### Thickness of a film with (110) faces required for a specified density of states near the Fermi level in NiAg (CsCl type)

Target: a density of states near the Fermi level of 1.367 states/eV per atom for NiAg (CsCl type), tolerance 0.010 states/eV per atom. Variable: thickness of a film with (110) faces. Calculations: PBEsol in GPAW 26.7.0. Only the settings 4.2, 8.5, 12.7 and 17 Å can be run.

At 4.2 Å, the first result is 1.669 states/eV per atom. First run at an extreme setting: value too high. Remaining settings are all on one side. Next run: 12.7 Å, result 1.366 states/eV per atom. The result meets the target of 1.367 states/eV per atom within tolerance. The search ends after two runs.